I wanted to know at which biaxial strain in the (001) plane the band gap of NaSr2LaTi4O12 (P-42m) would come to 2.287 eV, within 0.004 eV. This was worked out with r2SCAN+D3(BJ) calculations in the unnamed code. For this question, the available settings were -1.6, -0.8, 0, +0.8 and +1.6 %, and each run used one of these values.

The first setting tried was +1.6 %, and the result was 2.275 eV.

With the first result too low at the outermost setting, only one direction was left to search. I then ran 0 %, and it gave 2.303 eV.

A linear estimate from the last two runs put the target at about +0.91 %. The closest setting available was +0.8 %, and the run there gave 2.286 eV.

Since this lay within the tolerance, no further runs were needed, and three runs had been made in total.